# A crystal with a prescribed effective hole mass from among crystals that contain scandium

The question here is which of 12 crystals that contain scandium has an effective hole mass of 2.507 mₑ, to within 0.090 mₑ. I calculated the effective hole mass of the candidates one after another with PBE, using GPAW. Table 1 lists the band gap of each candidate, taken from earlier calculations.

```
candidate          band gap (eV)
ScAl3O6 (Cm)               4.328
ScBN2 (Cm)                 0.631
LuMgScO4 (I4mm)            2.654
ScAl2BiO6 (R3)             3.000
Sc2B2S5O (C2)              1.155
ScInSi2O7 (C2)             3.512
ScAlSb2 (R3m)              0.858
ScPb2BiO6 (Imm2)           1.529
ScAuSeS (R3m)              0.799
ScCrO3 (R32)               1.295
ScGaAs2 (R3m)              0.735
ScInCu2O4 (P-31m)          1.228
```

I chose candidates using a trend seen in earlier results for crystals that contain scandium: those with a larger band gap mostly also have a larger effective hole mass. The search opened with ScPb2BiO6, which yielded 0.952 mₑ. The result lies below the target, which calls for a larger band gap. I took ScInSi2O7, at 3.512 eV, and its calculation gave 2.389 mₑ. This is too low, so I turned to a crystal with a larger band gap: ScAl3O6, whose band gap is 4.328 eV. It gave 2.450 mₑ. This agrees with 2.507 mₑ within the tolerance, so no further candidates needed to be examined.